**A crystal with the wanted refractive index among crystals of two elements**

Among 11 crystals of two elements, I looked for one with a refractive index of 2.3, within 0.1, calculating one at a time with PBEsol in VASP 6.6.1. From calculations done before, the band gap of each candidate is as follows:

```
candidate     structure  band gap (eV)
LiI            wurtzite          4.317
CO2               I-42d          7.552
Y2O3             P6/mmm          1.763
KBr         zinc blende          4.328
Li2Te      antifluorite          2.336
CdS2               Pa-3          1.107
ThO2           fluorite          4.427
GeC            wurtzite          2.274
SiC3               P3m1          0.981
TeO2           P4_12_12          2.816
LiN3               R-3m          3.592
```

The guide here was a trend from earlier results for crystals of two elements, in which a larger band gap mostly comes with a lower refractive index.

I started with SiC3, which gave 2.7. Since the result was too high, I moved to a crystal with a larger band gap, Li2Te (2.336 eV), and got 2.3. That matches the target of 2.3, so the search among the crystals ended here after two runs.